The question was which of 9 crystals of four elements had a longitudinal speed of sound of 5.6 km/s, within 0.1 km/s. We calculated the longitudinal speed of sound one candidate at a time, with PET-OMAD-S in UPET. From earlier calculations we already had the mean nearest-neighbour distance of each candidate, listed below.

```
candidate	mean nearest-neighbour distance (Å)
Al2Ga2InAs5 (Imm2)	2.48
Li4Zn4PN3 (P-43m)	2.18
Al2GaAs2N (I-4m2)	2.21
CdCu2SnTe4 (Aem2)	2.60
TaWMoN3 (P3m1)	2.17
Hf3VC2N2 (P3m1)	2.23
Hf2Ti2CN3 (R3m)	2.17
Mg2CdHgTe4 (P3m1)	2.80
Ba2Mg4Sb3As (Cm)	2.92
```

Earlier work on crystals of four elements had shown that a larger mean nearest-neighbour distance mostly meant a lower longitudinal speed of sound, so we chose accordingly.

The first candidate was Hf2Ti2CN3, and its longitudinal speed of sound came out as 6.9 km/s. It was too high, so we went for a crystal with a larger mean nearest-neighbour distance. That was CdCu2SnTe4, at 2.60 Å, and it came out at 3.3 km/s. That was too low, so the next crystal had a smaller mean nearest-neighbour distance. It was Li4Zn4PN3, with 2.18 Å, and it gave 6.5 km/s. From the last two results, a straight line gave about 2.30 Å as the mean nearest-neighbour distance to aim for. Among the remaining crystals Hf3VC2N2 was closest, at 2.23 Å, and it gave 5.7 km/s. So this crystal was the one, and the search ended.